The goal is a minimum direct gap of 3.388 eV, within 0.100 eV, among 11 crystals of space group Pnma. The candidates are calculated one by one with PBE in Quantum ESPRESSO. These calculations start from structures that had already been relaxed with PBEsol.

We already have the mean atomic mass for all candidates, and it is listed here.

```
candidate,mean atomic mass (u)
PbCl2,92.7
BaH2,46.4
LaScO3,46.4
SrZnO2,46.2
ZrO2,41.1
YAlO3,32.8
PbCO3,53.4
BiSbTe3,142.7
BiSbS3,85.4
SnS,75.4
BiSbSe3,113.5
```

Earlier results for crystals of space group Pnma show that those with a higher mean atomic mass mostly have a smaller minimum direct gap, and this guides which candidate to try next. A first calculation for BiSbSe3 gives a minimum direct gap of 0.892 eV. Below target. A candidate with a lower mean atomic mass is taken: PbCO3, mean atomic mass = 53.4 u, giving 3.430 eV. This crystal meets the tolerance, and the search closes after two runs.